Which share of Sc replaced by Sb brings the volume per atom of Sc2GeTe2Se2 (I-4m2) to a set value?

We look for the share of Sc replaced by Sb that brings the volume per atom of Sc2GeTe2Se2 (I-4m2) to 29.831 Å³, with a tolerance of 0.100 Å³. Each run uses PET-OMat-S in UPET 0.3.1. For this task, you pick your runs from 0, 25, 50, 75 and 100 % and from nothing else.

Run one uses 25 % and returns 27.740 Å³. The value is below the target. A single run gives no direction, so you try 50 % next and get 28.596 Å³. A straight line through the two latest points meets the target at roughly 86 %. At 75 %, the nearest setting, the result is 29.302 Å³. From a linear estimate, the target lies at about 94 %. You run the nearest setting, 100 %, which gives 29.851 Å³. The value is within the tolerance, and the search ends after four runs.